Here, PBE calculations in CP2K locate the pressure that gives NbN (WC type) a lattice parameter c of 2.877 Å to within 0.001 Å. Runs are possible at 0, 2.5, 5 and 10 GPa only.

The search begins at 0 GPa, which yields 2.883 Å. So far the result is too high, and pressure usually shortens the lattice parameters. The next run therefore uses 2.5 GPa and yields 2.877 Å. With this result inside the tolerance, the search concludes after two runs.